## Share of Ti replaced by Zr as a handle on the density of HfTiN2 (P2/m)

Using PET-OMat-S in UPET 0.3.1, we vary the share of Ti replaced by Zr for HfTiN2 (P2/m) until its density comes to 10.4 g/cm³, within 0.1 g/cm³. We can run the calculations at 0, 33.3, 66.7 and 100 %, and at no other settings.

Starting at 0 %, we get 9.8 g/cm³. An extreme setting was used first, and the result was too low. The remaining candidates all lie on one side of it. Next is 66.7 %, with a result of 10.2 g/cm³. That moved toward the target but not far enough. The next run, at 100 %, gives 10.4 g/cm³. That meets the target: at 100 %, the result is 10.4 g/cm³, after three runs in all.

For reference, here are all the runs in the order they were carried out.

```
share replaced (%)	density (g/cm³)
0	9.8
66.7	10.2
100	10.4
```